Which of these 17 crystals of space group I-4m2 reaches a minimum direct gap of 1.17 eV (within 0.10 eV)? We check one candidate after another with PBE calculations in VASP.

Here is the mean nearest-neighbour distance of each candidate, taken from earlier calculations.

<table>
<tr><th>candidate</th><th>mean nearest-neighbour distance (Å)</th></tr>
<tr><td>Al3Sb2As</td><td>2.61</td></tr>
<tr><td>GaTlF4</td><td>2.00</td></tr>
<tr><td>MgCd2Te3</td><td>2.84</td></tr>
<tr><td>ZrTi2GeO8</td><td>1.85</td></tr>
<tr><td>AlIn2P3</td><td>2.49</td></tr>
<tr><td>K5SrCaP3</td><td>3.28</td></tr>
<tr><td>Sc2GeS4</td><td>2.56</td></tr>
<tr><td>NbAlSi2O8</td><td>1.69</td></tr>
<tr><td>Ce2SiSnO8</td><td>1.89</td></tr>
<tr><td>Zn5Se3S2</td><td>2.42</td></tr>
<tr><td>Si6GeC7</td><td>1.90</td></tr>
<tr><td>KAlF4</td><td>1.89</td></tr>
<tr><td>ScTaO4</td><td>2.01</td></tr>
<tr><td>HfSi2GeO8</td><td>1.71</td></tr>
<tr><td>Mg2Zn3O5</td><td>1.99</td></tr>
<tr><td>Al3AsP2</td><td>2.41</td></tr>
<tr><td>TiSi2C3</td><td>1.93</td></tr>
</table>

Among crystals of space group I-4m2, a larger mean nearest-neighbour distance has mostly gone together with a smaller minimum direct gap in earlier results, which helps guide the choice here.

Starting with HfSi2GeO8, we get 1.31 eV. To bring the value down, we choose a crystal with a larger mean nearest-neighbour distance, namely ZrTi2GeO8 (1.85 Å). The result is 1.71 eV. The result for ZrTi2GeO8 went the wrong way, so the mean nearest-neighbour distance alone does not decide it. We continue with the search. To bring the value down, we choose a crystal with a larger mean nearest-neighbour distance, namely GaTlF4 (2.00 Å). The result is 4.60 eV. GaTlF4 does not follow the rule of thumb: its result moved away from the target. So the mean nearest-neighbour distance is not everything, and we continue. To bring the value down, we choose a crystal with a larger mean nearest-neighbour distance, namely K5SrCaP3 (3.28 Å). The result is 0.46 eV. That is too low, so we pick a crystal with a smaller mean nearest-neighbour distance next: MgCd2Te3, whose mean nearest-neighbour distance is 2.84 Å. It gives 1.09 eV. So this crystal matches within the tolerance, and the search stops here.